For BAs (P6_3/mmc), the biaxial strain in the (0001) plane is to be found at which the in-plane stress equals -4.85 GPa within 0.50 GPa. Runs are made with LDA in GPAW 26.7.0. Only the settings -1, -0.5, +0.5 and +1 % can be used for runs.

The initial run is carried out at -0.5 % and gives -2.49 GPa.

The current value being too high, the next setting is taken on the side indicated by the fact that more stretching needs more tensile stress. At -1 %, -5.10 GPa is found. The result agrees with the target, -4.85 GPa, to within the tolerance. The search is therefore stopped.